Crystals that contain selenium screened by effective electron mass

The search covers 11 crystals that contain selenium. Goal: an effective electron mass of 0.661 mₑ, within 0.020 mₑ. Each candidate is run separately with PBEsol in VASP.

For each candidate, earlier calculations have already given the minimum direct gap:

<table>
<tr><th>candidate</th><th>structure</th><th>minimum direct gap (eV)</th></tr>
<tr><td>LiCdAgSiSe4</td><td>I-4</td><td>1.21</td></tr>
<tr><td>CdSe</td><td>P6_3mc</td><td>0.48</td></tr>
<tr><td>NaBiSeS</td><td>I4_1md</td><td>0.78</td></tr>
<tr><td>AlCd2AgSe4</td><td>I-42m</td><td>0.71</td></tr>
<tr><td>Lu2Se3</td><td>R-3c</td><td>2.05</td></tr>
<tr><td>CaZnCdSe3</td><td>P3m1</td><td>0.93</td></tr>
<tr><td>SeICl</td><td>R-3</td><td>1.22</td></tr>
<tr><td>NaYSe2</td><td>R-3m</td><td>2.67</td></tr>
<tr><td>Mg6Te2SeS3</td><td>P3m1</td><td>1.36</td></tr>
<tr><td>NaAsTeSe</td><td>R3m</td><td>1.20</td></tr>
<tr><td>Zn3Se2S</td><td>Imm2</td><td>1.43</td></tr>
</table>

Earlier results for crystals that contain selenium show that a larger minimum direct gap mostly goes with a larger effective electron mass. This guides the choice. The first candidate is AlCd2AgSe4. Its effective electron mass comes out as 0.085 mₑ. To bring the value up, the next candidate has a larger minimum direct gap: Lu2Se3 (2.05 eV). It returns 0.670 mₑ. This is the crystal that was looked for.